### Solving for the shear strain between [0001] and [11-20] at which SiS2 (CdI2 type) reaches a target minimum direct gap

The target is a minimum direct gap of 2.915 eV for SiS2 (CdI2 type), within 0.006 eV. The setting to vary is the shear strain between [0001] and [11-20]. Each run uses r2SCANh in VASP. All structures had been relaxed with HSE06+D3 before this step. Only the following settings can be computed: 0, +2.25, +4.5 and +6.75 %.

The search begins at 0 %. This gives 2.957 eV. An extreme setting was tried first. The value there is too high. Only one direction is left open. Setting +4.5 % is run next. It yields 2.903 eV.

Between 0 % and +4.5 %, the value passes the target. So we run at +2.25 %. This gives 2.931 eV. The target 2.915 eV lies between the results for +2.25 % and +4.5 %. No setting exists between these two. Neither result is within the tolerance. The best available is +4.5 %, giving 2.903 eV. A line through both results meets the target at roughly +3.5 %.